Target: a volume per atom of 15.34 Å³, within 0.70 Å³, among 10 crystals that contain barium. Candidates are calculated one at a time with PBEsol in GPAW. Candidates, with mean atomic mass as already known:

```
candidate   structure  mean atomic mass (u)
Ba2TiNbO6      P4/mmm                    51
Ba2SiGeF12       C2/m                    38
BaSrIn2As2         Pm                   101
Ba2ZrHfO6        R-3m                    64
BaNaCeAsO6      F-43m                    47
BaCu2S2        I4/mmm                    66
BaMoSe4        I4_1/a                    92
BaBiO3           C2/m                    79
Ba3CaNb2O9   P6_3/mmc                    52
Ba2TaBiO6      P4/mmm                    76
```

The choice relies on earlier results for crystals that contain barium: where the mean atomic mass is higher, the volume per atom is mostly larger.

The search begins with BaBiO3, which gives 16.42 Å³.

Above target. Ba2TaBiO6, whose mean atomic mass is lower at 76 u, gives 15.68 Å³.

This is the crystal that was sought. The search ends.